## Finding the pressure that gives HgSe (zinc blende) the wanted mean nearest-neighbour distance

I want to find the pressure at which HgSe (zinc blende) has a mean nearest-neighbour distance of 2.671 Å, to within 0.002 Å. The runs use PBE+D3 in SIESTA. Runs are possible only at the following settings: 0, 0.5, 1 and 2 GPa.

I start at 0 GPa, which gives 2.681 Å.

The value so far is too high. Since pressure usually brings the atoms closer together, the next run moves to 1 GPa, which gives 2.664 Å.

The straight line through the two latest points crosses the target at roughly 0.59 GPa. At 0.5 GPa, the nearest setting, the value is 2.672 Å.

With this result inside the tolerance, the search is complete after three runs.